## Screening crystals that contain yttrium by mean nearest-neighbour distance

Which of these 8 crystals that contain yttrium reaches a mean nearest-neighbour distance of 3.08 Å, to within 0.03 Å? To find out, we run r2SCAN calculations in GPAW, one crystal after another. To guide the choice, here is the known mean atomic mass of each candidate.

| candidate | structure | mean atomic mass (u) |
|---|---|---|
| LuYAl2O6 | Fm-3m | 41.4 |
| BaYCu2O5 | P4/mmm | 48.1 |
| YSF | R-3m | 46.7 |
| YAl2GaN4 | P-42m | 33.6 |
| YIn3Te4 | I422 | 118.0 |
| Y3InN4 | Cmmm | 54.7 |
| YBi3Cl12 | Im-3m | 71.3 |
| YS | rock salt | 60.5 |

Among crystals that contain yttrium, a higher mean atomic mass has mostly gone with a larger mean nearest-neighbour distance in earlier results, and the search uses this to choose candidates. For YSF, the first candidate, we get 2.33 Å. That is too low, so we move to a crystal with a higher mean atomic mass: YIn3Te4, at 118.0 u. It gives 3.08 Å. Since the value is within the tolerance, this is the crystal the search was meant to find.